Which of these 11 crystals with the wurtzite structure has a mean nearest-neighbour distance of 2.672 Å, within 0.040 Å? We find out by calculating mean nearest-neighbour distance for one candidate after another with CHGNet 0.3.0 in the chgnet package.

What we do know up front is the mean atomic mass of every candidate:

```
candidate  mean atomic mass (u)
ZnTe                         96
MgS                          28
CdTe                        120
MnN                          34
CuO                          40
BP                           21
AlSb                         74
CuCl                         49
LiCl                         21
LiI                          67
SnS                          75
```

Earlier results for crystals with the wurtzite structure show that those with a higher mean atomic mass mostly have a larger mean nearest-neighbour distance. We can use that to guide the choice.

We begin with CdTe and get a mean nearest-neighbour distance of 2.874 Å. Since the result is above the target, we pick ZnTe with its lower mean atomic mass of 96 u. That gives 2.680 Å. So the search stops here: this crystal is the one, found after two runs.